# Which of the crystals of space group Fd-3m has the required elastic constant C12?

Worked exercise: from a list of 8 crystals of space group Fd-3m, identify one with an elastic constant C12 of 106.5 GPa, give or take 3.0 GPa. The calculations use PBEsol in GPAW 26.7.0 and are done one by one. For each candidate the formation energy has been calculated before, and the values are listed in the table.

| candidate | formation energy (eV/atom) |
|---|---|
| LiCd | -0.263 |
| LiAl | -0.170 |
| LiZn | -0.185 |
| Al2Si2O7 | -2.665 |
| LiGa | -0.327 |
| Lu2Si2O7 | -3.175 |
| Lu2Zr2O7 | -3.481 |
| KAlO2 | -2.473 |

In earlier results for crystals of space group Fd-3m, those with a higher formation energy have mostly had a lower elastic constant C12, so we choose candidates with this in mind.

1. We begin with LiAl, and its elastic constant C12 is found to be 38.5 GPa.
2. The result is below the target. The next candidate should have a lower formation energy, and Al2Si2O7, at -2.665 eV/atom, gives 107.0 GPa.

This is the crystal we were looking for, so the search ends here.